At what biaxial strain in its plane does WMoSe4 (single layer) have a film height of 3.451 Å, to within 0.004 Å? I find out with calculations in MACE, using MACE-MPA-0. I can only run calculations at the following settings: 0, +1, +2 and +4 %.

I start at 0 % and obtain 3.492 Å. The first run used a setting at one end of the available range, and its result was too high. Only the settings on one side of it are left, so I run +2 % next. It gives 3.450 Å. This result lies close enough to 3.451 Å, and the search ends after two runs. If I interpolate between the runs, exactly 3.451 Å falls at roughly +1.95 %.